## Search among crystals that contain iodine for a crystal with a set density of states near the Fermi level

Among 11 crystals that contain iodine, a crystal with a density of states near the Fermi level of 0.76 states/eV per atom, within 0.03 states/eV per atom, is sought. Candidates are calculated one after the other with r2SCAN+D3(BJ) in GPAW. The following table lists the mean nearest-neighbour distance of the candidates, taken from earlier calculations.

| candidate | structure | mean nearest-neighbour distance (Å) |
|---|---|---|
| BiI | CsCl type | 3.474 |
| BiI | zinc blende | 3.230 |
| NbAlAs2I2 | P2/m | 2.621 |
| TiSiP2I2 | Pm | 2.464 |
| HgI | CsCl type | 3.404 |
| MoPI | P6_3mc | 2.559 |
| PbI4 | P-43m | 2.796 |
| BiI | rock salt | 3.333 |
| HgI | zinc blende | 3.111 |
| HgI | rock salt | 3.220 |
| BiI | P6_3/mmc | 3.224 |

Among crystals that contain iodine, a larger mean nearest-neighbour distance has mostly been found together with a higher density of states near the Fermi level in earlier results. The choice of the next candidate is guided by this. A first calculation was made for NbAlAs2I2, giving 0.54 states/eV per atom. The value is too low. The search moves to a larger mean nearest-neighbour distance. For PbI4, with 2.796 Å, the result is 0.74 states/eV per atom. Since this crystal meets the target, it is taken as the result of the search, which required two runs.